Biaxial strain in the (0001) plane required for a target strain normal to the plane in ZrTiS4 (P-3m1)

The question addressed is at which biaxial strain in the (0001) plane the strain normal to the plane of ZrTiS4 (P-3m1) comes to -0.41 %, within 0.09 %. It is answered with PBE+D3(BJ) calculations in VASP. Runs are possible only at the following settings: -2.4, -1.2, +1.2 and +2.4 %.

The first run, at -1.2 %, gives 0.41 %.

The value obtained so far is too high. Since a crystal that is stretched in a plane usually gets thinner across it, +2.4 % was run next, and -0.95 % was obtained.

By linear estimate, the target should be reached at about +1.0 %. The next run is therefore made at +1.2 %, which gives -0.45 %.

With this, -0.41 % is reached within the tolerance, and no further setting is tried.